An effective electron mass to order: choosing from crystals of four elements

Using mBJ in VASP 6.6.1, I searched 12 crystals of four elements for an effective electron mass of 0.97 mₑ, within 0.04 mₑ, one calculation at a time. The geometries were relaxed beforehand, using r2SCAN.

Earlier calculations already give the minimum direct gap of each candidate, and I have collected them in the table below.

```
candidate,structure,minimum direct gap (eV)
TiGe2SnO6,Fm-3m,2.934
Zn3CdSeS3,R3m,2.993
SrCaPt2O6,P-6m2,3.111
LuScSi2O7,C2,6.071
In2Cd3SnO8,Cm,2.026
ScZn4AlO7,P6_3/mmc,3.640
BaSn2PbO6,P4/mmm,3.540
NaLaPb2O6,I-42m,0.709
ZrHf2SnSe8,I-42m,1.210
MgZnGa4O8,F-43m,4.892
YScB4N6,Cm,3.027
Lu2ScAlO6,I4/m,5.603
```

Earlier results offer a useful hint for crystals of four elements. Those with a larger minimum direct gap mostly also have a larger effective electron mass, so I chose with that in mind. I began with NaLaPb2O6 and got 0.27 mₑ. Falling short of the target, I turned to a crystal with a larger minimum direct gap, In2Cd3SnO8 at 2.026 eV. It gives 0.29 mₑ. The value is too low, so the next candidate has a larger minimum direct gap: TiGe2SnO6, at 2.934 eV, giving 0.36 mₑ. That is too low, so next comes a crystal with a larger minimum direct gap: ScZn4AlO7, with 3.640 eV. It gives 0.43 mₑ. The result is below the target, so I picked Lu2ScAlO6, whose minimum direct gap is larger at 5.603 eV. It gives 0.98 mₑ. This crystal fits the target of 0.97 mₑ, and I stopped there after five runs.